Matching a required mean nearest-neighbour distance of Fe2Co2Pd (I4mm) through the biaxial strain in the (100) plane

The aim of this part was to find the biaxial strain in the (100) plane at which the mean nearest-neighbour distance of Fe2Co2Pd (I4mm) reached 2.4116 Å, within 0.0010 Å. To answer this, calculations were run with LDA in VASP 6.6.1. Because runs were possible at 0, +0.75, +1.5 and +2.25 % only, the search was restricted to this set of settings.

The first run, at +2.25 %, gave 2.4332 Å. At this point the value was too high. From physics, stretching a crystal usually moves its atoms apart. Following this, +1.5 % was run next and gave 2.4256 Å.

A linear estimate from the last two runs put the target at about +0.12 %. The closest setting available was 0 %, and the run there gave 2.4114 Å. This met the target of 2.4116 Å within the tolerance, so the search was complete.